### Finding the share of Sb replaced by Bi that gives V3Sb2 (R-3m) a set density of states near the Fermi level

VASP calculations with r2SCAN guide the search. The target is a density of states near the Fermi level of 0.819 states/eV per atom for V3Sb2 (R-3m), within 0.003 states/eV per atom. We vary the share of Sb replaced by Bi. The runs exist for 0, 25, 50, 75 and 100 %, and for no other settings.

Run one uses 75 % and yields 0.827 states/eV per atom. The value is too high. One run does not show which way to go, so we try 100 %. It gives 0.832 states/eV per atom. The last two runs give a linear estimate of about 35 %. We choose 25 %, the closest setting, and find 0.764 states/eV per atom. The target lies between the results at 25 % and 75 %. So we try 50 %, between the two. It gives 0.820 states/eV per atom. We are within the tolerance now, and the search stops after four runs.

Each run from the steps above has one row in the table. The rows follow the order of the runs.

| share replaced (%) | DOS within 0.4 eV of the Fermi level (states/eV per atom) |
|---|---|
| 75 | 0.827 |
| 100 | 0.832 |
| 25 | 0.764 |
| 50 | 0.820 |